Among 10 crystals of space group P4mm, we look for one with a density of 5.37 g/cm³, to within 0.09 g/cm³. Each candidate is calculated in turn with optB88-vdW, using CP2K. For every candidate we already have the mean atomic mass, and the table gives it.

| candidate | mean atomic mass (u) |
|---|---|
| YNbCu2Si4 | 53 |
| ZnGeS2 | 51 |
| GeSnO2 | 56 |
| Cd4TeSe2S | 96 |
| ZnCuSn2O4 | 54 |
| YTaCu2Si4 | 64 |
| BaTiO3 | 47 |
| YVCu2Si4 | 47 |
| ZnHgSn2O4 | 71 |
| CaSnO2 | 48 |

In earlier results for crystals of space group P4mm, the mean atomic mass and the density mostly rise together: a higher mean atomic mass tends to come with a higher density. This informs which candidate we take.

1. First we calculate ZnHgSn2O4 and obtain 6.53 g/cm³.
2. Too high. The next candidate, ZnGeS2, has a lower mean atomic mass of 51 u and gives 3.85 g/cm³.
3. A straight line through the last two results puts the target at a mean atomic mass of about 62 u. Of the remaining candidates, YTaCu2Si4 comes nearest (64 u), and it gives 6.52 g/cm³.
4. Treating the last two results as lying on a straight line, we expect the target near a mean atomic mass of 58 u. We take GeSnO2, whose mean atomic mass of 56 u is closest, and get 5.33 g/cm³.

At 5.33 g/cm³, GeSnO2 lies within the tolerance, so the search ends after four runs.